Which of 13 crystals of space group I-4m2 has a density of 5.9 g/cm³, within 0.1 g/cm³? The density is calculated with LDA in GPAW, one candidate at a time. The table lists the known mean atomic mass of every candidate.

```
candidate,mean atomic mass (u)
Ga2InN3,49.38
TiSiO4,23.32
TiGeO4,30.75
TiSnO4,38.43
Lu2VPO8,46.65
Ga3As2N,62.17
BeCd2Se3,78.46
LaGa3Au,109.01
LaLuV2O8,45.31
Si3Ge2C,40.25
Ga2InSb3,103.26
In3As2P,87.55
CdHg2Te3,149.40
```

Earlier results for crystals of space group I-4m2 show that those with a higher mean atomic mass mostly have a higher density. This guides the choice among the candidates.

1. Starting with Si3Ge2C, the result is 4.0 g/cm³.
2. The value is too low. With a higher mean atomic mass of 78.46 u, BeCd2Se3 is next and gives 5.6 g/cm³.
3. A linear estimate from the last two results points to a mean atomic mass of about 85.62 u. The closest remaining candidate is In3As2P, at 87.55 u, which gives 5.5 g/cm³.
4. This goes against the rule of thumb: the value for In3As2P lies further from the target. Other factors besides the mean atomic mass play a part. To raise the result, a crystal with a higher mean atomic mass is taken: Ga2InSb3 (103.26 u). Its result is 5.8 g/cm³.

This crystal meets the target of 5.9 g/cm³ within the tolerance and is the one that was looked for.